**Screening crystals of space group Pmmm that contain platinum by degree of spin polarisation near the Fermi level**

Target: a degree of spin polarisation near the Fermi level of 33.89 %, within 1.00 %. Candidates: 9 crystals of space group Pmmm that contain platinum. Each is calculated with LDA in VASP 6.6.1, one at a time. The geometries used here come from a prior PBEsol relaxation.

For each candidate, the mean atomic mass is known in advance. The values are:

| candidate | mean atomic mass (u) |
|---|---|
| FeNi2Pt | 92 |
| Fe2PdPt | 103 |
| MnCo3Pd2Pt2 | 104 |
| AlCoNiPt | 85 |
| Fe3Co3Pt2 | 92 |
| Fe2Ni4PdPt | 81 |
| Fe2NiPt | 91 |
| MnFe3Pd2Pt2 | 103 |
| MnPd2Pt2Ru3 | 120 |

Earlier data on crystals of space group Pmmm that contain platinum show a trend. A higher mean atomic mass mostly comes with a lower degree of spin polarisation near the Fermi level.

We start with Fe2Ni4PdPt, which gives 61.23 %. Too high. Next is MnCo3Pd2Pt2, whose mean atomic mass is higher at 104 u. The result is 11.21 %. To bring the value up, a crystal with a lower mean atomic mass is chosen. This is AlCoNiPt (85 u), which gives 44.97 %. Linear estimate: a mean atomic mass of about 91 u. Nearest candidate left: Fe2NiPt, with 91 u. Result: 25.62 %. Result: none found. The search rule and the data collected place the mean atomic mass of the wanted crystal between 85 u and 91 u. Every candidate not yet tried lies outside this range. The closest value was Fe2NiPt's, at 25.62 %.